The aim is a density of 9.219 g/cm³ for ZrHf3O8 (Amm2), within 0.020 g/cm³, and the biaxial strain in the (001) plane needed for it is determined by calculation (MACE-MPA-0+D3(BJ), MACE). Runs are possible at -0.8, 0, +0.8 and +1.6 % and at no other settings.

A first run was made at 0 %, giving 9.344 g/cm³. With the value so far being too high, the search is moved towards +0.8 %, because stretching a crystal usually lowers its density. This run gives 9.223 g/cm³. The tolerance is met, so the search is ended here.